Which of 14 crystals that contain cobalt has a Debye temperature of 455.52 K, within 6.00 K? We calculate the Debye temperature for one candidate at a time, with PET-OMat-S in UPET 0.3.1.

Here are the candidates with their known mean atomic mass:

```
candidate           mean atomic mass (u)
FeCo2Pd (Pmmm)                        70
CoNiIrRuSi8 (P2/m)                    53
CoNiCu2 (I-4m2)                       61
CoIrSi2 (P2_1)                        77
MnFeCoNi9 (P4mm)                      58
Nb2CoCu (Pm)                          77
MnFe2Co3Ni2 (Pmmm)                    58
HfCoNiSi2 (P4/nmm)                    70
Nb3Co6CuW3 (Cm)                       96
Mn2FeCo3P3 (Amm2)                     48
Co6Cu (P-3m1)                         60
CoAg (NiAs type)                      83
Mn5Co4Pd (P4/mmm)                     62
CoCuRu2 (Pmm2)                        81
```

We can use a trend from earlier results: in crystals that contain cobalt, a higher mean atomic mass usually comes with a lower Debye temperature.

Candidate one is MnFeCoNi9, and its Debye temperature is 484.43 K. This lies above the target. A crystal with a higher mean atomic mass comes next, namely Mn5Co4Pd (62 u), and the result is 444.12 K. A linear estimate from the last two results points to a mean atomic mass near 61 u. The closest remaining candidate is CoNiCu2, at 61 u, which gives 403.53 K. The rule of thumb fails for CoNiCu2: its result moved away from the target. The mean atomic mass is not the whole story, so we go on. Since the value is too low, the next candidate has a lower mean atomic mass: Co6Cu with 60 u, giving 453.29 K. This is the crystal we were looking for.